## Dependence of the strain normal to the plane of ZnSe (zinc blende) on biaxial strain in the (001) plane

At which biaxial strain in the (001) plane does ZnSe (zinc blende) attain a strain normal to the plane of -1.20 %, to within 0.20 %? This was determined from RPBE+D3 calculations performed with GPAW. Calculations are available only at the following settings: -2, -1, +1 and +2 %.

We began at +2 %, which yields -2.57 %. Because a crystal that is stretched in a plane usually gets thinner across it, a value that is too low indicates on which side the target lies. The next run was therefore made at +1 % and yielded -1.27 %. This agrees with the target of -1.20 % within the tolerance, and the search ends after two runs.